Using CP2K 2026.2 with PBE+D4, 11 crystals that contain indium are screened one at a time for an effective hole mass of 0.344 mₑ, within 0.070 mₑ. Prior to the calculations, each structure was relaxed with PBEsol. From earlier calculations, the band gap of each candidate is:

| candidate | structure | band gap (eV) |
|---|---|---|
| AlGaIn6P8 | Pm | 0.796 |
| Al3InN4 | P3m1 | 1.447 |
| In3AsP2 | I-4m2 | 0.323 |
| AlGaIn4P6 | P1 | 1.050 |
| GaInC3N6 | R3c | 2.054 |
| GaIn5P6 | P3m1 | 0.512 |
| AlIn2P3 | Cm | 1.301 |
| Al3GaIn8P12 | P1 | 1.136 |
| AlIn3P4 | R3m | 1.059 |
| Al3InAs2P2 | Fmm2 | 1.295 |
| Ga3InC6N12 | R3 | 1.938 |

Guided by earlier results for crystals that contain indium, where a larger band gap mostly came with a larger effective hole mass, the search picks candidates accordingly. Starting with AlGaIn4P6 gives an effective hole mass of 0.188 mₑ. Since the result falls short, Al3GaIn8P12 is chosen for its larger band gap of 1.136 eV. Result: 0.201 mₑ. That is too low, so a crystal with a larger band gap is next: AlIn2P3, with a band gap of 1.301 eV. It gives 0.217 mₑ. Too low. Moving to a larger band gap, the next candidate is Al3InN4 (1.447 eV), which gives 0.708 mₑ. Search status: closed without a match. Based on the results so far and the rule guiding the search, the wanted crystal should have a band gap between 1.301 eV and 1.447 eV. None of the untried candidates falls in that range. The closest result was that of AlIn2P3, at 0.217 mₑ.